The question is what biaxial strain in the (001) plane brings the mean nearest-neighbour distance of Na2S (antifluorite) to 2.811 Å, give or take 0.001 Å. It is settled by PBE+D3(BJ) calculations in CP2K 2026.2. No setting other than -0.5, 0, +0.5 and +1 % can be run.

At +1 %, the first calculation gives 2.817 Å.

So far the result is too high. It is known that stretching a crystal usually moves its atoms apart. The search therefore moves to +0.5 %, which gives 2.811 Å. The result is within the tolerance. The search is complete after two runs.